Searching crystals of two elements for a given effective hole mass

Among 11 crystals of two elements, we look for one with an effective hole mass within 0.020 mₑ of 0.217 mₑ. Calculations with PBEsol+D3 in SIESTA are run for one candidate at a time.

From earlier calculations we know the minimum direct gap of each candidate. These values are collected below.

```json
[
  {"candidate": "Li2Te (antifluorite)", "minimum direct gap (eV)": 3.292},
  {"candidate": "MgS (P6_3mc)", "minimum direct gap (eV)": 3.457},
  {"candidate": "ZnS (zinc blende)", "minimum direct gap (eV)": 2.432},
  {"candidate": "CO2 (C2/c)", "minimum direct gap (eV)": 6.991},
  {"candidate": "SiC (zinc blende)", "minimum direct gap (eV)": 4.452},
  {"candidate": "CaSe (rock salt)", "minimum direct gap (eV)": 3.040},
  {"candidate": "GaP (zinc blende)", "minimum direct gap (eV)": 1.994},
  {"candidate": "NaI (rock salt)", "minimum direct gap (eV)": 3.945},
  {"candidate": "CdS (zinc blende)", "minimum direct gap (eV)": 1.261},
  {"candidate": "CuI (zinc blende)", "minimum direct gap (eV)": 1.634},
  {"candidate": "Li3Sb (Fm-3m)", "minimum direct gap (eV)": 2.615}
]
```

In crystals of two elements, as earlier results show, the effective hole mass is mostly larger where the minimum direct gap is larger. This points to which candidate to take.

First, Li3Sb is calculated. The result is 0.272 mₑ.

The result is above the target. We therefore turn to a crystal with a smaller minimum direct gap, namely ZnS (2.432 eV), and obtain 0.363 mₑ.

The result for ZnS moved away from the target, against the rule of thumb, so the minimum direct gap is not all that counts. The search continues. To bring the value down, we pick a crystal whose minimum direct gap is smaller: GaP, at 1.994 eV. The result is 0.204 mₑ.

Since this result lies within the tolerance, this crystal is the one sought.